Which biaxial strain in the (0001) plane gives MoN (P6_3mc) an in-plane stress of 4.0 GPa? We accept results within 0.8 GPa. The calculations use UPET with PET-OMAD-S. Only a fixed set of settings can be used. These are -1.5, -0.75, +0.75 and +1.5 %.

The first setting is +1.5 %. It gives 7.5 GPa.

The last run gives a value that is too high. The next setting follows from the fact that more stretching needs more tensile stress. It is +0.75 %, and it gives 3.9 GPa.

This is close enough to 4.0 GPa. The search ends after two runs.